Selecting from films that contain carbon by electron affinity

There are 9 films that contain carbon to choose from. The aim is an electron affinity of 2.10 eV, within 0.10 eV. Candidates are calculated one after the other with HSE06@PBE in GPAW. The structures used here come from an earlier relaxation with PBE. Each candidate's band gap is available from earlier calculations. These values appear in the table that follows.

\begin{tabular}{lrrr}
\hline
candidate & crystal structure & film & band gap (eV) \\
\hline
SnC(110) & zinc blende & 7.2 Å, H-capped & 2.9 \\
NaLiC2(100) & Imm2 & 4.1 Å & 4.9 \\
SiGe2Sn3C6(010) & Cm & 15.3 Å & 1.2 \\
KCaCO3F(11-20) & P-6m2 & 7.7 Å & 5.5 \\
Si5PbC6(10-10) & P31m & 9.6 Å & 2.3 \\
MgC2(001) & I4/mmm & 8.4 Å & 4.0 \\
Cs2SeC2SN2(100) & – & 8 Å, Se at the surface & 4.7 \\
CaCN2(11-20) & R-3m & 3.7 Å & 4.6 \\
SiC(110) & zinc blende & 4.7 Å, H-capped & 3.7 \\
\hline
\end{tabular}

Earlier results for films that contain carbon show a pattern. Those with a larger band gap mostly have a smaller electron affinity. This guides the choice of candidates.

1. The first candidate is NaLiC2(100). Its electron affinity comes out as 0.78 eV.
2. This is too low. The next candidate should have a smaller band gap. We take SiC(110), with a band gap of 3.7 eV. It gives 2.14 eV.

This is the crystal we were looking for.